**Screening crystals that contain nitrogen for a chosen density**

The task is to find which of 11 crystals that contain nitrogen has a density of 3.39 g/cm³, within 0.10 g/cm³. The density is calculated one candidate at a time with WC in SIESTA 5.4.2.

The table below gives the mean atomic mass of each candidate, which was known in advance.

```
candidate           mean atomic mass (u)
ZrVSiN (R3m)                        46.1
ZnSnN2 (Pna2_1)                     53.0
Al2Ga3InAs2N4 (Cm)                  48.7
Sc5In2N7 (R-3m)                     39.5
Sc2BN3 (I4/mmm)                     23.8
Li3N (P6_3/mmc)                      8.7
GaH3NF3 (Aem2)                      18.0
Sc2AlN3 (I4/mmm)                    26.5
ScN (rock salt)                     29.5
Nb4N2O (P-6m2)                      59.4
Zn3MoN4 (Pmn2_1)                    43.5
```

A helpful pattern from earlier work on crystals that contain nitrogen is that those with a higher mean atomic mass mostly have a higher density. We can use that to decide which candidate to try.

The first candidate is Zn3MoN4, and its density comes out at 5.96 g/cm³. This is more than the target, which points toward a lower mean atomic mass. Sc2BN3, with 23.8 u, gives 3.84 g/cm³. A linear estimate from the last two runs gives a mean atomic mass of roughly 19.6 u. The nearest crystal still available is GaH3NF3 (18.0 u), with a result of 3.33 g/cm³. This crystal is the answer, since its result is within the tolerance of the target.